Finding the strain along [001] under uniaxial stress at which GaMo3 (Pm-3n) reaches a target mean nearest-neighbour distance

This search varies the strain along [001] under uniaxial stress for GaMo3 (Pm-3n) until its mean nearest-neighbour distance comes within 0.0001 Å of 2.5565 Å. Each run uses PBE in VASP. Runs are possible only at -1.5, -0.75, 0, +0.75 and +1.5 %.

The first try uses −1.5 % and yields 2.5414 Å. The value so far is too low. Since stretching a crystal usually moves its atoms apart, the next run uses 0 %. It gives 2.5562 Å.

The last step went the right way but not far enough, so the next run goes on to +1.5 %. It gives 2.5569 Å. A linear estimate places the target at about +0.64 %. Since +0.75 % is the nearest available setting, the next run uses it and gives 2.5565 Å. The result is close enough to the target of 2.5565 Å. The search stops here.

Here are the runs, listed in the order in which they were carried out.

```
strain (%),mean nearest-neighbour distance (Å)
-1.5,2.5414
0,2.5562
1.5,2.5569
0.75,2.5565
```